At what biaxial strain in the (001) plane does Mo4Te7S (Cm) reach a density of 7.65 g/cm³, within 0.02 g/cm³? I addressed this with a series of rev-vdW-DF2 calculations in VASP 6.6.1. Calculations can be carried out only at the following settings: -2, -1, 0, +1 and +2 %.

The first run, at 0 %, gave 7.40 g/cm³. Given that stretching a crystal usually lowers its density, and that the value so far was too low, the appropriate next setting was -1 %. At this setting I found 7.52 g/cm³. A linear estimate from the last two runs places the target near -2.1 %. I therefore ran at -2 %, the closest setting available, and obtained 7.64 g/cm³. The result agrees with the target within the tolerance, and the search was complete after three runs.